## Finding the pressure that gives Ga2TeS (Fmmm) a chosen density

This example asks at which pressure the density of Ga2TeS (Fmmm) equals 4.92 g/cm³, to within 0.03 g/cm³. We answer it by calculations in GPAW with r2SCAN. Calculations are available only at the following settings: 0, 1.5, 3 and 4.5 GPa.

The search begins at 1.5 GPa, where the result is 5.14 g/cm³. The value so far is too high. Since pressure raises the density, the next setting should lie on the side this indicates, so we try 0 GPa. It gives 4.91 g/cm³. The search therefore ends after two runs, since the result is within the tolerance.